Using PBEsol in VASP, runs on PdSb (NiAs type) are made at several values of biaxial strain in the (0001) plane until the c-axis Drude plasma energy comes to 6.245 eV, within 0.020 eV. No settings other than 0, +1, +2 and +3 % could be computed in this series.

The initial run at 0 % returned 6.583 eV. Because the first run was made at the extreme setting and its result was too high, the search can proceed in one direction only. The run at +2 % followed and gave 6.359 eV. The last two results, joined by a straight line, indicate roughly +3.0 %. At +3 %, the closest setting, the result was 6.255 eV. This result falls within the accepted tolerance around the target of 6.245 eV. No further setting was tested.